The task is to pick from 14 crystals of space group P6_3/mmc the one whose density comes within 0.40 g/cm³ of 7.23 g/cm³. Calculations with PBEsol in Quantum ESPRESSO 7.5 are run for one candidate at a time.

Each candidate is listed below together with its mean atomic mass, which is known beforehand.

```
candidate  mean atomic mass (u)
V3Sn                         68
Cu3Pd                        74
MgBr2                        61
CaMoN2                       41
LaTl2                       183
AlInO3                       38
Ti2AlSn                      60
NaLiS2                       24
K2S                          37
GaInO3                       47
HfCd2                       134
Zn2In2O5                     49
Ir5B4                       112
CaHCl                        26
```

Among crystals of space group P6_3/mmc, earlier results show that a higher mean atomic mass mostly goes with a higher density. This trend helps us decide which candidate to try next. We start with HfCd2, for which the calculation gives 11.08 g/cm³. The value lies above the target, so the next candidate should have a lower mean atomic mass. We take Cu3Pd, with 74 u, and obtain 10.13 g/cm³. This is too high, so we turn to a crystal with a lower mean atomic mass: CaMoN2, whose mean atomic mass is 41 u. It gives 6.19 g/cm³. The straight line through the two latest results meets the target at a mean atomic mass of about 50 u. Among the remaining crystals Zn2In2O5, with 49 u, is closest, and its result is 6.33 g/cm³. This is too low, so we turn to a crystal with a higher mean atomic mass: MgBr2, whose mean atomic mass is 61 u. It gives 3.28 g/cm³. The result for MgBr2 moved away from the target, against the rule of thumb, so the mean atomic mass is not all that counts. We continue the search. We are below the target and therefore move to a higher mean atomic mass. For V3Sn, at 68 u, we find 7.49 g/cm³. This crystal is therefore the one we were looking for.